Searching tin-doped crystals that contain oxygen for a chosen substitution energy

Task: among 10 tin-doped crystals that contain oxygen, find one whose substitution energy is 5.3 eV, within 0.3 eV. The substitution energy comes from SevenNet-0 calculations in SevenNet, done one at a time.

The table below gives the change in volume per atom of every candidate, taken from earlier calculations.

| candidate | crystal structure | defect | change in volume (%) |
|---|---|---|---|
| AlGaCu2O4 | P-3m1 | Sn-doped, cell of 32 atoms | 2.8 |
| AlInO3 | R32 | Sn-doped, cell of 40 atoms | 0.1 |
| AlGa3O6 | R3 | Sn-doped, cell of 40 atoms | 1.9 |
| Ti2GaCuO6 | R3 | Sn-doped, cell of 40 atoms | 2.3 |
| GaCuO2 | P6_3/mmc | Sn-doped, cell of 32 atoms | 3.1 |
| AlBO3 | R-3c | Sn-doped, cell of 40 atoms | 3.9 |
| RuO2 | P4_2/mnm | Sn-doped, cell of 24 atoms | 2.3 |
| BPO4 | I-4 | Sn-doped, cell of 30 atoms | 7.4 |
| LaSc2RuO6 | R3 | Sn-doped, cell of 40 atoms | 1.2 |
| TiAlO3 | R-3 | Sn-doped, cell of 40 atoms | 2.5 |

In tin-doped crystals that contain oxygen, as earlier results show, the substitution energy mostly rises with the change in volume per atom: a larger change in volume per atom goes with a higher substitution energy. This guides the search.

The search starts with Sn-doped AlInO3, which gives 0.4 eV.

Since the value is too low, Sn-doped AlBO3 is chosen next for its larger change in volume per atom, 3.9 %. It gives 5.1 eV.

This crystal is the one that was looked for, and the search ends after two runs.